Among 14 crystals of space group R3m, the one with a Fermi velocity of 5.5 ×10⁵ m/s, within 0.2 ×10⁵ m/s, is sought. The Fermi velocity is calculated for one candidate at a time with PBEsol in SIESTA 5.4.2.

Known values of the mean atomic mass are collected for every candidate in the table below.

```
candidate  mean atomic mass (u)
CoPtSeO                   87.25
TiRuCN                    43.74
TiTaCN                    63.71
SbTe3                    126.14
HfVSiC                    67.38
ZnRuP2                    57.10
NiAgPCl                   58.25
TaMoSiC                   79.25
Co2CuAg                   72.32
HfAgS2                    87.62
CaZnGaPt                  92.57
Fe2AsBr                   66.63
TaNbSiC                   78.49
MgRuP2                    46.83
```

Among crystals of space group R3m, earlier results indicate that the Fermi velocity is mostly higher where the mean atomic mass is higher. This trend was used in selecting candidates.

Starting with CaZnGaPt, a value of 6.0 ×10⁵ m/s is obtained.

A crystal with a lower mean atomic mass is required because the result lies above the target. CoPtSeO, with a mean atomic mass of 87.25 u, is calculated next and gives 2.5 ×10⁵ m/s.

Assuming a linear relation between the last two points, the target corresponds to a mean atomic mass of roughly 91.81 u. Among the candidates left, HfAgS2 is closest at 87.62 u, and it yields 5.2 ×10⁵ m/s.

The search for a crystal with 5.5 ×10⁵ m/s was ended after three runs. The results indicate that such a crystal should have a mean atomic mass between 87.62 u and 92.57 u, yet the untried candidates all lie outside this range. The closest result is that of HfAgS2, 5.2 ×10⁵ m/s.